We determine the pressure at which the lattice parameter a of GaIn2BN4 (Cm) reaches 12.234 Å within 0.008 Å, using GFN1-xTB calculations in tblite. Runs are available at 0, 2, 4 and 6 GPa and at no intermediate values.

The first run, at 0 GPa, gives 12.408 Å. The value so far is too high. Since pressure usually shortens the lattice parameters, the next run uses 2 GPa and gives 12.349 Å. Following a straight line through the latest pair of runs points to roughly 5.9 GPa. The calculation at 6 GPa returns 12.238 Å. The result agrees with the target of 12.234 Å within the tolerance, and the search is complete.

For reference, each run is given below in chronological order.

```
pressure (GPa)   a (Å)
0               12.408
2               12.349
6               12.238
```